At which biaxial strain in the (001) plane does the volume per atom of MnCdSe2 (Cm) reach 28.096 Å³, within 0.050 Å³? Calculations with PET-OMat-S in UPET answer this. The accessible settings are limited to -1.6, -0.8, 0, +0.8 and +1.6 %.

At 0 %, the first result is 27.753 Å³. So far the value is too low, and stretching a crystal usually gives it more volume. This points to +1.6 %, which gives 28.233 Å³. A linear estimate from the last two runs puts the target near +1.14 %. The closest setting available is +0.8 %, which gives 27.984 Å³. The search ends without a match. Settings +0.8 % and +1.6 % are neighbours whose results bracket 28.096 Å³, yet both fall outside the tolerance. Closest is +0.8 %, at 27.984 Å³, and a straight line between the two results meets the target near +1.16 %.